Using PBEsol in VASP, we look for the share of Ga replaced by In that brings the formation energy of Ga2TeS2 (I4_1md) to -0.4479 eV/atom, with a tolerance of 0.0060 eV/atom. The available settings are limited to 0, 25, 50, 75 and 100 %.

We start at 75 % and get -0.4796 eV/atom. That is too low, and a single run doesn't tell us which way to go, so a second run is made at 25 %. It gives -0.5372 eV/atom. That moved away from the target. The next run is on the other side, at 100 %, and gives -0.4496 eV/atom. The result falls within the tolerance, so the search is finished after three runs.